Tuning LaI (NiAs type) to a target basal-plane product of resistivity and mean free path by way of the strain along [0001] under uniaxial stress

Target: a basal-plane product of resistivity and mean free path of 22.0 ×10⁻¹⁶ Ω m² for LaI (NiAs type), within 0.2 ×10⁻¹⁶ Ω m², to be reached by adjusting the strain along [0001] under uniaxial stress. Runs use PBEsol in the unnamed plane-wave code. We can run at -2.4, -1.2, 0, +1.2 and +2.4 %, nothing in between.

The first run, at +1.2 %, gives 22.9 ×10⁻¹⁶ Ω m². The result lies above the target, so a second run at −1.2 % is needed to find the direction. It gives 20.5 ×10⁻¹⁶ Ω m².

Following a straight line through the last two runs, about +0.3 % should hit the target. At 0 %, the nearest setting available, the result is 22.1 ×10⁻¹⁶ Ω m². The search ends with this run, as the result lies within the tolerance.